The question is which of 10 crystals of space group Pm has a bulk modulus of 64 GPa to within 1 GPa. The bulk modulus is obtained candidate by candidate from Stillinger-Weber calculations in LAMMPS 22 Jul 2025. From earlier calculations, the volume per atom of each candidate is already known, and the values are listed below.

| candidate | volume per atom (Å³) |
|---|---|
| Zn6Te3Se2S | 25.11 |
| CdHg3Te2Se2 | 30.75 |
| Zn5HgS6 | 20.69 |
| Cd2Hg2Se3S | 27.16 |
| ZnCd3Te2SeS | 28.51 |
| ZnCd3SeS3 | 24.29 |
| Zn2Hg4Te3SeS2 | 27.69 |
| Zn2CdHgSe4 | 25.17 |
| Zn3Hg2TeSe2S2 | 24.58 |
| Zn8Te3Se2S3 | 23.92 |

Within crystals of space group Pm, those with a larger volume per atom have in earlier results mostly shown a lower bulk modulus, so the volume per atom serves as a guide when choosing among the candidates.

1. The first candidate is Zn2CdHgSe4, whose bulk modulus comes out at 60 GPa.
2. That is too low, so the next candidate should have a smaller volume per atom: ZnCd3SeS3, with 24.29 Å³, which gives 65 GPa.

This crystal satisfies the target of 64 GPa, which ends the search.